### Search among crystals of space group I-4 by minimum direct gap

Which of 11 crystals of space group I-4 has a minimum direct gap of 1.07 eV, within 0.05 eV, is determined by calculating the minimum direct gap for one candidate at a time with PBE+D3(BJ) in CP2K. Values of formation energy from earlier calculations are available for all candidates. They are given below.

| candidate | formation energy (eV/atom) |
|---|---|
| CdCu2SiSe4 | -0.309 |
| In2CdSe4 | -0.550 |
| ZnAg2GeS4 | -0.478 |
| Li2GePbS4 | -0.826 |
| Li2CdSiSe4 | -0.812 |
| Ag2SnPbSe4 | -0.183 |
| CdAg2SiSe4 | -0.304 |
| Ag2HgGeS4 | -0.301 |
| Li2GePbSe4 | -0.618 |
| MgAg2GeS4 | -0.599 |
| GaCu2BSe4 | -0.266 |

Among crystals of space group I-4, a higher formation energy has mostly gone with a smaller minimum direct gap in earlier results. The choice of candidate is guided by this.

For ZnAg2GeS4, the first candidate, a minimum direct gap of 0.93 eV is obtained. A lower formation energy is sought because the last value is too low. The candidate In2CdSe4 (-0.550 eV/atom) is taken and gives 0.88 eV. Contrary to the rule of thumb, the value for In2CdSe4 lies further from the target. The formation energy is therefore not the only factor, and the search goes on. With the result too low, Li2GePbSe4 is calculated next, as its formation energy of -0.618 eV/atom is lower. The value obtained is 1.06 eV. The crystal sought is thereby found, and no further candidates are examined.